## Adjusting the lattice parameter a of Ga2TeSe (single layer) by varying the share of Se replaced by S

Here the aim is to adjust the share of Se replaced by S until the lattice parameter a of Ga2TeSe (single layer) comes within 0.0040 Å of 3.8508 Å. Each run is a calculation with LDA in SIESTA. The available settings are limited to 0, 33.3, 66.7 and 100 %, and the answer must be sought among these.

We begin at 0 % and obtain 3.9084 Å. Since the first run sat at the edge of the available settings and its value was too high, the remaining settings all lie on one side. Of these, 66.7 % is tried next and gives 3.8498 Å.

This is within the tolerance of the target, so the search ends here after two runs. Interpolating between the calculated points, we expect exactly 3.8508 Å at about 65.6 %.